Searching crystals of space group P4/mmm that contain lead for a wanted volume per atom

Goal: among 12 crystals of space group P4/mmm that contain lead, one with a volume per atom of 22.62 Å³, within 0.70 Å³. I run PBE in VASP on the candidates one after the other.

Known beforehand for all candidates: the mean atomic mass, as follows.

| candidate | mean atomic mass (u) |
|---|---|
| PbAs | 141.06 |
| Pb4F | 169.56 |
| Pb4Te3Se | 161.32 |
| Pb4TeSe3 | 149.16 |
| PbHO2 | 60.05 |
| TaPb | 194.07 |
| ZrPbO4 | 60.40 |
| NaYPb4 | 156.78 |
| Y2Be2Pb | 80.61 |
| Pb | 207.20 |
| AuPb5 | 205.50 |
| Ca2Li2Pb | 60.25 |

For crystals of space group P4/mmm that contain lead, earlier results suggest that when the mean atomic mass is higher, the volume per atom is mostly larger as well. That guides my next pick.

I started with Pb4F and got 29.19 Å³. Too high. I moved to PbAs, whose mean atomic mass is lower (141.06 u), and got 26.05 Å³. That is too high, so next is a crystal with a lower mean atomic mass: Y2Be2Pb, at 80.61 u. It gives 22.85 Å³. This is within tolerance, so the search ends here after three runs.